Aim: to find the biaxial strain in the (001) plane at which the density of MnFe2Co8Ni (Cmm2) reaches 8.681 g/cm³, within 0.010 g/cm³. Method: SevenNet-l3i5 calculations in SevenNet. No setting other than -3.6, -2.4, -1.2 and 0 % can be used in the runs.

Run 1, at 0 %, gives 8.513 g/cm³. The current result is too low. It is known that stretching a crystal usually lowers its density, so the search moves to −1.2 %, where the value is 8.588 g/cm³.

Drawing a straight line through the two latest results puts the target near −2.7 %, so the next run is at −2.4 %. It gives 8.682 g/cm³. This is within the tolerance, and the search ends.